**Search among crystals that contain gallium for a given minimum direct gap**

Goal: a minimum direct gap of 4.479 eV, within 0.200 eV, among 9 crystals that contain gallium. One candidate per run, calculated with HSE12 in VASP 6.6.1. Geometries were relaxed with r2SCAN in a preceding step. The mean atomic mass of each candidate is already known:

```
candidate,structure,mean atomic mass (u)
SrGaSiH,P3m1,46.61
Al2Ga4Sb3As3,P3m1,76.91
GaSbO4,C2/m,42.58
Ga4In2Sb3As3,P3m1,91.55
Ga2BP3,I-4m2,40.53
GaN,rock salt,41.87
Ga2In5As7,R3m,88.43
Ga2In5Sb7,R3m,111.85
AlGaB2N4,R3m,21.79
```

Among crystals that contain gallium, earlier results show that a higher mean atomic mass mostly goes with a smaller minimum direct gap. This guides the choice of candidates. Starting with AlGaB2N4, the result is 5.474 eV. Too high. A candidate with a higher mean atomic mass is next, GaN (41.87 u), which gives 4.514 eV. With this crystal the target 4.479 eV is met, and the search ends after two runs.